## Searching among crystals of space group C2 for a wanted Young's modulus

Among 12 crystals of space group C2, one with a Young's modulus of 81.67 GPa is wanted. Results within 6.00 GPa count as a match. The Young's modulus comes from PET-OMAD-S+D3(BJ) calculations in UPET, done for one candidate after another. Earlier calculations provide the mean nearest-neighbour distance of all candidates. These values are listed below.

| candidate | mean nearest-neighbour distance (Å) |
|---|---|
| Si2GeS6 | 2.144 |
| Al2Cu2SeS3 | 2.259 |
| Zr3Si3N8 | 1.796 |
| Al3InAs2N2 | 2.074 |
| Al2Ga4P5N | 2.172 |
| Al2In4B2Sb3As5 | 2.347 |
| In2Cu2SeS3 | 2.319 |
| Al2Ga4PN5 | 1.958 |
| Hf3Si3N8 | 1.792 |
| Mg3Zn3Al4N8 | 1.931 |
| Al3InSb2As2 | 2.510 |
| Zn6TeSe3S2 | 2.354 |

We use a trend to guide the search. For crystals of space group C2, earlier results link a larger mean nearest-neighbour distance to a lower Young's modulus in most cases.

I started with Al2Ga4P5N. The calculation gives 125.56 GPa. The last result is above the target. So I looked for a larger mean nearest-neighbour distance. Al2In4B2Sb3As5 has a mean nearest-neighbour distance of 2.347 Å and gives 78.25 GPa. This crystal meets the target. No further candidates need to be checked.